Which crystal should we pick? The candidates are 14 films that contain aluminium. The goal is a band gap of 1.047 eV, within 0.060 eV. We compute the band gap of each candidate separately, with PBE in the unnamed code.

The table below lists the mean nearest-neighbour distance for each candidate. These values come from earlier calculations.

\begin{tabular}{lrrr}
\hline
candidate & crystal structure & film & mean nearest-neighbour distance (Å) \\
\hline
AlGaIn2Sb4(010) & Cm & 6.8 Å & 2.74 \\
Al2TeC(11-20) & R3m & 9.0 Å & 2.11 \\
Al2Ni3Sn(11-20) & – & 8 Å, Sn at the surface & 2.46 \\
Al2In2CoAu(11-20) & R-3m & 8.4 Å & 2.50 \\
ScAlB2N4(010) & – & 10 Å, Sc at the surface & 1.68 \\
LiAl3(111) & Cu3Au type & 16.3 Å & 2.81 \\
Al6SbAs3P2(010) & Cm & 18.2 Å & 2.42 \\
Mn2AlGa(110) & Pmmm & 10.9 Å & 2.62 \\
Al5As2P3(11-20) & R3m & 4.0 Å & 2.34 \\
AlCuAg(100) & I4mm & 4.7 Å & 2.59 \\
AlBSb2(11-20) & R3m & 8.1 Å & 2.38 \\
Al3Ag(010) & P2/c & 11.5 Å & 2.80 \\
AlCu(001) & C2/m & 21.6 Å & 2.52 \\
Al3InSb2P2(010) & Cm & 8.4 Å & 2.46 \\
\hline
\end{tabular}

Here a rule from films that contain aluminium helps. As the mean nearest-neighbour distance goes up, the band gap mostly goes down in these crystals. We choose accordingly.

We start with LiAl3(111). The result is 0.000 eV. Since the value is too low, a crystal with a smaller mean nearest-neighbour distance is chosen next. This is AlBSb2(11-20), with 2.38 Å, and it gives 0.401 eV. Fit a straight line to the last two points. The target falls at a mean nearest-neighbour distance of roughly 1.69 Å. We pick ScAlB2N4(010) (1.68 Å), the nearest one left. We get 1.410 eV. Since the value exceeds the target, the next candidate should have a larger mean nearest-neighbour distance. This is Al2TeC(11-20), at 2.11 Å, which yields 0.489 eV. After four runs, the search stops here. The results so far and the search rule point to a mean nearest-neighbour distance between 1.68 Å and 2.11 Å. None of the untried candidates has a value in that range. The closest result was that of ScAlB2N4(010), at 1.410 eV.